Searching crystals that contain magnesium for a chosen effective hole mass

The target is an effective hole mass of 0.387 mₑ, with a tolerance of 0.050 mₑ. There are 11 crystals that contain magnesium to choose from. We calculate them one at a time, with PBE in GPAW 26.7.0.

Here is a table of the minimum direct gap for all candidates. The values come from earlier calculations.

```
candidate      structure  minimum direct gap (eV)
Mg2BeSeS2           P3m1                    2.517
MgZn4O5               Cm                    1.072
Ca2Mg4Bi3As           Cm                    0.494
MgCd5Se3S3          P3m1                    0.844
Mg3AsP              Cmme                    0.675
MgHgS2              P3m1                    0.831
MgPbTeSe            P3m1                    1.833
LaLuMgO4            I4mm                    3.065
MgHfO3              Cmce                    3.447
Mg6TeSe2S3          P3m1                    1.405
Mg3ZnCd2Se3S3         Cm                    1.648
```

The minimum direct gap is a good guide here. For crystals that contain magnesium, earlier results show that a larger minimum direct gap mostly means a larger effective hole mass. We choose candidates with this in mind.

We start with MgHfO3. The calculation gives 1.459 mₑ. The value lies above the target. The next candidate should have a smaller minimum direct gap. Mg3ZnCd2Se3S3 has 1.648 eV, and it gives 0.415 mₑ. This crystal fits. The search is over.